Searching over the share of W replaced by Ta for a wanted mean nearest-neighbour distance in HfWN2 (P-6)

The question is at what share of W replaced by Ta the mean nearest-neighbour distance of HfWN2 (P-6) equals 2.128 Å, give or take 0.002 Å. Each run is a PBE calculation in VASP. Only a fixed set of settings can be run here: 0, 33.3, 66.7 and 100 %.

We start at 33.3 % and get 2.131 Å. The value is above the target. To see which way the setting acts, we try 0 % and get 2.122 Å. This search comes up empty. The results for 0 % and 33.3 %, which are next to each other, bracket 2.128 Å, but neither is within the tolerance. 33.3 % gets closest, at 2.131 Å. A straight line between them crosses the target at roughly 22 %.